## Tuning the density of TiNbN2 (P-6m2) by strain along [0001] under uniaxial stress

Aim: to find the strain along [0001] under uniaxial stress at which the density of TiNbN2 (P-6m2) reaches 6.73 g/cm³, within 0.01 g/cm³. Method: optB88-vdW calculations in CP2K 2026.2. Calculations can be carried out at the following settings only: 0, +1, +2 and +3 %.

Run 1, at 0 %, gives 6.87 g/cm³.
The current result is too high. It is known that stretching a crystal usually lowers its density, so the search moves to +2 %, where the value is 6.78 g/cm³.
On a linear estimate the target lies at about +3.1 %. Of the settings available, +3 % is nearest. It gives 6.74 g/cm³.
That lies within the tolerance, and no further runs are needed.